This search concerned the pressure needed for Ba2SrHf3O9 (P4/mmm) to reach a mean nearest-neighbour distance of 2.2170 Å, within 0.0010 Å. The mean nearest-neighbour distance was calculated with PBEsol, using Quantum ESPRESSO. Runs could be performed only at 0, 1.5, 3, 4.5 and 6 GPa.

Starting at 0 GPa, the first result was 2.2353 Å. At this stage the result was too high. It is known that pressure usually brings the atoms closer together, so the search moved to 3 GPa. There the value was 2.2228 Å.

Drawing a straight line through the last two results placed the target near 4.4 GPa. The closest setting available was 4.5 GPa, and it gave 2.2169 Å. Since this fell within the tolerance, the search stopped after three runs.